The question is at what share of Se replaced by S the static permittivity of Zn2AlAgSe4 (I-42m) equals 8.43, give or take 0.05. Each run is an r2SCAN calculation in the unnamed plane-wave code. Only a fixed set of settings can be run here: 0, 25, 50, 75 and 100 %.

At 25 %, the result is 8.99. The value is above the target. To see which way the setting acts, we try 50 % and get 8.77. The last two runs, joined by a straight line, point to about 89 %. So the next run is at 100 %, the nearest setting available, and it gives 8.27. A linear estimate from the last two points puts the target near 84 %. We run the closest available setting, 75 %, and get 8.53. Between 75 % and 100 % there are no other settings, and the target of 8.43 lies between their results. Neither result is within the tolerance, so no setting fits. The best we have is 75 %, giving 8.53. A linear estimate places the target near 85 %.